### Finding the strain along [1-100] under uniaxial stress that gives KYAg10 (P6/mmm) a desired transverse strain

This section seeks the strain along [1-100] under uniaxial stress at which KYAg10 (P6/mmm) attains a transverse strain of -0.497 %, to within 0.050 %, using PET-OMAD-S as implemented in UPET 0.3.1. Calculations are available only at -1.6, -0.8, +0.8 and +1.6 %, so the answer can be given only in terms of these settings.

A first calculation at -1.6 % gives a value of 0.500 %. The present value is too high. Given that a crystal that is stretched in one direction usually shrinks across it, the appropriate step is towards -0.8 %, and the run at that setting returned 0.248 %. A linear estimate based on the last two runs puts the target near +1.57 %. Since the closest setting available is +1.6 %, the run is made there, with a result of -0.465 %. This falls within the tolerance around the target of -0.497 %, so the search closes after three runs.

All of the calculations mentioned in this section are gathered in the following table, which preserves the order in which they were made.

| strain (%) | transverse strain (%) |
|---|---|
| -1.6 | 0.500 |
| -0.8 | 0.248 |
| 1.6 | -0.465 |